This search covers 12 crystals that contain scandium. The goal is a density of states near the Fermi level of 0.97 states/eV per atom within 0.03 states/eV per atom, and candidates are calculated one after another using r2SCAN in the unnamed plane-wave code. The structures used here were first relaxed with PBE. The tabulated values were then calculated on those fixed structures.

The mean atomic mass is already known for every candidate and is listed below.

| candidate | structure | mean atomic mass (u) |
|---|---|---|
| Sc5PN4 | R-3m | 31 |
| Sc2Co2N3Cl3 | P-6m2 | 36 |
| ScZr2V | Pmm2 | 70 |
| ScNbInC | P6_3mc | 66 |
| ScHf2V | Pmm2 | 113 |
| ScTaP2Cl2 | R-3m | 60 |
| ScTa2V | Pmm2 | 114 |
| ScZn2AuPd4 | R-3m | 100 |
| ScTaFeCo | P4mm | 85 |
| Sc2Ni2I3N3 | P-6m2 | 63 |
| ScMnO3 | R-3c | 30 |
| GdScSi2 | Amm2 | 65 |

We rely on a trend seen earlier for crystals that contain scandium: where the mean atomic mass is higher, the density of states near the Fermi level is mostly higher as well. This helps decide which candidate comes next.

1. First up is ScNbInC, with a calculated density of states near the Fermi level of 0.30 states/eV per atom.
2. The result falls short, so we pick ScHf2V, with a higher mean atomic mass of 113 u. Its result is 0.83 states/eV per atom.
3. To bring the value up toward the target, we try a higher mean atomic mass. ScTa2V, at 114 u, gives 0.98 states/eV per atom.

This is close enough to the target, and the search among the candidates ends here after three runs.